To find the strain along [110] under uniaxial stress at which the transverse strain of TaMoC2 (P4/mmm) is 0.333 %, within 0.030 %, I ran a series of calculations with AM05 in SIESTA. Bear in mind that the calculations can be set up at -2, -1, +1 and +2 % and at no other settings.

My starting point was -1 %, and the result there was 0.163 %. Since the value was too low and a crystal that is stretched in one direction usually shrinks across it, the sensible next step was -2 %. It gave 0.346 %. Since this lies within the tolerance, the search was complete after two runs.